The question addressed here is which of 17 crystals that contain nitrogen reaches a minimum direct gap of 2.491 eV, allowing a deviation of 0.100 eV. Candidates were calculated singly with LDA in CP2K. Structural relaxation was carried out beforehand with r2SCAN, and the resulting structures were used without further change. The mean atomic mass is available for all candidates and is tabulated here.

```
candidate          mean atomic mass (u)
AlGaIn4N6 (Cm)                       53
Sc2AlIn3N6 (C2/m)                    45
Al2GaInN4 (Cm)                       37
AlIn2N3 (P3m1)                       50
YScInN3 (I4mm)                       48
SiGe5N8 (Pm)                         36
AlIn5N6 (R3)                         57
GeSn5N8 (F-43m)                      56
Y3Sc2BN6 (P2/m)                      38
ZrSi4GeN8 (I-4)                      28
ScGaIn2N4 (Pm)                       50
YScGaN3 (Imm2)                       41
Al2B3N5 (R3m)                        16
KCSN (Pbcm)                          24
Sc3Al3In2N8 (Cm)                     35
AlGaIn2N4 (Pm)                       48
Y2Sc3Al3N8 (Cm)                      32
```

The selection is guided by earlier results for crystals that contain nitrogen: in these, a higher mean atomic mass mostly goes with a smaller minimum direct gap. The search begins with AlIn2N3, which gives 0.391 eV. As the result falls short of the target, the search moves to a lower mean atomic mass. The next candidate, ZrSi4GeN8 (28 u), yields 2.504 eV. This is the crystal that was looked for, and the search concludes after two runs.